The aim is to find the strain along [100] under uniaxial stress that brings the density of SiGeSn2O8 (C2) to 4.15 g/cm³, within 0.01 g/cm³. Each run is a PBEsol calculation in VASP 6.6.1. For reference, the available settings are -3, -1.5, 0, +1.5 and +3 %, and no others.

A first run is made at 0 %. The result is 4.09 g/cm³.

The value so far is too low. Since stretching a crystal usually lowers its density, the next run moves to −1.5 %, which gives 4.15 g/cm³.

That is close enough to the target of 4.15 g/cm³, and the search stops here.